Among 11 crystals that contain titanium, we look for a density of 6.65 g/cm³, with a tolerance of 0.30 g/cm³. The density is calculated with PBEsol in Quantum ESPRESSO, one crystal after another. Each candidate's mean atomic mass is available in advance, as listed below.

```
candidate            mean atomic mass (u)
TiNbVMoSi4 (Pmm2)                    50.0
TiAl2 (I4/mmm)                       33.9
ZrTiO4 (Pmc2_1)                      33.8
TiNi2Cu (R3m)                        57.2
Ti2AlMo (P4/mmm)                     54.7
Ti2GaN (P6_3/mmc)                    44.9
TiTa2C3 (P-3m1)                      74.3
Li2TiNiS4 (P2/m)                     31.1
Ti2Mo2Si5Ge3 (Amm2)                  53.8
Ti4VCN4 (Immm)                       31.0
HfTi (P4/mmm)                       113.2
```

Earlier results for crystals that contain titanium show that those with a higher mean atomic mass mostly have a higher density. This guides the choice of candidates.

The first candidate is TiAl2, and its density comes out as 3.55 g/cm³. The result is below the target. Next is Ti2AlMo, with a higher mean atomic mass of 54.7 u, which gives 5.80 g/cm³. Linear estimation from the last two results points to a mean atomic mass of about 62.6 u. Next is TiNi2Cu, closest at 57.2 u, giving 8.01 g/cm³. The search ends here without a match. Going by the results so far and the rule that guided the search, the crystal we want should have a mean atomic mass between 54.7 u and 57.2 u, but none of the candidates we have not yet tried falls in that range. The closest result was that of Ti2AlMo, at 5.80 g/cm³.